### Density of ZnGa4CdO8 (F-43m) as a function of pressure

At what pressure does the density of ZnGa4CdO8 (F-43m) reach 6.84 g/cm³, within 0.06 g/cm³? Calculations with PBEsol in ABINIT 10.8.3 answer this. Only a limited set of settings is available. It consists of 0, 5, 10 and 20 GPa.

The search begins at 0 GPa, with a result of 6.36 g/cm³. Here the result is too low. It is known that pressure raises the density. Following this, we try 10 GPa. It yields 6.68 g/cm³.

That step went the right way, but not far enough. So 20 GPa, further on, comes next. It gives 6.97 g/cm³. No setting meets the tolerance. The target of 6.84 g/cm³ lies between the results for 10 GPa and 20 GPa, which are neighbours. Neither is close enough. The closest is 20 GPa, with 6.97 g/cm³. A straight line between the two results reaches the target at about 15.5 GPa.